**SiC (P3m1): finding the biaxial strain in the (10-10) plane that gives the wanted electronic permittivity**

At what biaxial strain in the (10-10) plane does the electronic permittivity of SiC (P3m1) come to 7.056 within 0.010? I determined this with PBEsol calculations in Quantum ESPRESSO 7.5. The available runs cover -2.4, -1.2, 0, +1.2 and +2.4 % and nothing in between.

Starting at +1.2 %, I obtain 7.191. Since the result is too high and one point gives no direction, I add a run at -1.2 %. It gives 7.084.

Since the last step fell short, I continue to -2.4 % and get 7.051. This result meets the target within the tolerance, and three runs were enough. By interpolation between runs, the value would be exactly 7.056 at about -2.22 %.

All runs described above are listed below in the order I made them.

| strain (%) | electronic relative permittivity |
|---|---|
| 1.2 | 7.191 |
| -1.2 | 7.084 |
| -2.4 | 7.051 |